Calculations with SevenNet-0 in SevenNet are used to locate the pressure at which the mean nearest-neighbour distance of MnSnO3 (R-3) reaches 2.0688 Å to within 0.0020 Å. Runs are limited to 0, 3, 6, 9 and 12 GPa, and no intermediate settings are available.

At 0 GPa, the starting point, the result is 2.0887 Å. Physically, pressure usually brings the atoms closer together. As the value so far is too high, the next run was made with 3 GPa, which yields 2.0757 Å.

A linear estimate from the last two results places the target near 4.6 GPa. We therefore run at 6 GPa, the closest available setting, and obtain 2.0639 Å. Between the neighbouring settings 3 GPa and 6 GPa the result passes the target of 2.0688 Å, but neither of them falls within the tolerance. Of the two, 6 GPa comes closest, with 2.0639 Å. Interpolating linearly, the target would be reached at about 4.8 GPa.